Adjusting biaxial strain in the (001) plane to reach a target Fermi velocity in NbSF2 (P4/mmm)

Calculations at the revPBE level in SIESTA are used here to find at which biaxial strain in the (001) plane the Fermi velocity of NbSF2 (P4/mmm) equals 5.43 ×10⁵ m/s, within 0.04 ×10⁵ m/s. At present, the calculations can be carried out at -4.5, -3, -1.5 and 0 % only.

Starting at 0 %, the calculation gives 4.66 ×10⁵ m/s. Too low at the extreme setting means the remaining settings are all on one side. The next run uses −3 % and returns 5.18 ×10⁵ m/s.

The linear estimate through the last two points is about −4.4 %. At −4.5 %, the nearest setting available, the result is 5.45 ×10⁵ m/s. That is close enough to 5.43 ×10⁵ m/s, and the search stops after three runs.

All of the runs mentioned above appear in the following table, in the order they were carried out.

```
strain (%),mean Fermi velocity (×10⁵ m/s)
0,4.66
-3,5.18
-4.5,5.45
```